**Isotropic strain needed to reach a target shortest interatomic distance for Ti3Al (P6_3/mmc)**

For Ti3Al (P6_3/mmc), runs with PBE in the unnamed plane-wave code search for the isotropic strain that brings the shortest interatomic distance to 2.978 Å, within 0.010 Å. At settings other than -2.87, -0.82, 0 and +5.44 %, no runs can be done.

At 0 %, the first run gives 2.824 Å.

It is known that stretching the lattice lengthens the bonds. With the current value too low, that points to +5.44 %, and the run there gives 2.978 Å.

Target reached: +5.44 % gives 2.978 Å, close enough to 2.978 Å, after two runs in all.